## Crystals that contain silicon with a prescribed refractive index at 589 nm

Among 11 crystals that contain silicon, we look for one with a refractive index at 589 nm of 3.72, to within 0.10. Candidates are calculated one after another with r2SCAN in VASP. The following table lists the band gap of each candidate, known from earlier calculations.

\begin{tabular}{lrr}
\hline
candidate & structure & band gap (eV) \\
\hline
ZnCuAgSiSe4 & I-4 & 0.71 \\
FeRuSi4 & P4/mmm & 0.00 \\
FeSi & P2\_13 & 0.32 \\
WSi2 & P6\_222 & 0.15 \\
Zn2Cu4SiGeSe8 & Amm2 & 0.28 \\
ZnSiO3 & R3c & 4.53 \\
CuSiAsS & R3m & 0.40 \\
MoSi2 & P6\_222 & 0.15 \\
FeRuSi4 & Pmma & 0.00 \\
FeSi2 & P4/mmm & 0.00 \\
Sr2SiGeO6 & P4/mmm & 1.88 \\
\hline
\end{tabular}

Within crystals that contain silicon, earlier results show that candidates with a larger band gap mostly have a lower refractive index at 589 nm. The next candidate is chosen accordingly.

The first candidate is FeSi. Its refractive index at 589 nm comes out at 4.25. Too high. Next is a crystal with a larger band gap, namely ZnCuAgSiSe4 (0.71 eV), which gives 3.06. Fitting a straight line to the last two results gives a band gap of roughly 0.49 eV. Of those left, CuSiAsS (0.40 eV) is nearest, and its value is 3.51. The search ends without a match. From the results so far and the rule that guided the search, the wanted crystal should have a band gap between 0.32 eV and 0.40 eV, but none of the untried candidates falls in that interval. The closest result was that of CuSiAsS, at 3.51.